### Setting the biaxial strain in the (0001) plane to get the target band gap for Na3P (P6_3/mmc)

To see where the band gap of Na3P (P6_3/mmc) comes to 1.22 eV within 0.01 eV, I varied the biaxial strain in the (0001) plane and calculated each case with HSE06@PBE in GPAW. The structures themselves come from an earlier relaxation with PBEsol. Runs are possible only at -2, -1, 0, +1 and +2 %.

I started at 0 % and got 1.15 eV. The value was below the target. Since a single run doesn't show the direction, I made a second one at +1 %, which gave 1.11 eV. The last two runs, joined by a straight line, point to about -1.8 %. I went with -2 %, the closest I could do, which gave 1.22 eV. That falls within the tolerance, so I did not need further runs. It took three runs in all.